Goal for GeSn3O8 (I-42m): find the pressure at which its mean nearest-neighbour distance reaches 1.9273 Å, within 0.0020 Å. We calculate this with SevenNet-l3i5 in SevenNet. The available settings are limited to 0, 5, 10 and 15 GPa, and the answer must be sought among these.

The first run, at 0 GPa, gives 1.9563 Å. The value so far is too high. Since pressure usually brings the atoms closer together, the next run uses 10 GPa, which gives 1.9366 Å. Drawing a straight line through the last two points puts the target near 14.7 GPa. So next is 15 GPa: 1.9262 Å. That matches 1.9273 Å within the tolerance. Search finished.